At which strain along [11-20] under uniaxial stress does the volume per atom of HfTaMoC3 (P-3m1) come to 10.995 Å³, within 0.008 Å³? I answered this with calculations using PBEsol in GPAW. Only -2.25, -1.5, -0.75 and 0 % can be used as settings.

Starting at 0 %, I obtain 11.096 Å³. I found the value to be too high. As stretching a crystal usually gives it more volume, the next setting to try was -0.75 %, and it gave 11.055 Å³. A straight line through the last two runs reaches the target at about -1.85 %. The nearest available setting is -1.5 %, which gives 11.013 Å³. The change was in the right direction but too small. Going further, to -2.25 %, gives 10.972 Å³. I could not find a setting within the tolerance. The target of 10.995 Å³ falls between the results for the adjacent settings -2.25 % and -1.5 %. The nearest result is that of -1.5 %, 11.013 Å³. Linear interpolation between the two gives an estimate of about -1.83 % for the target.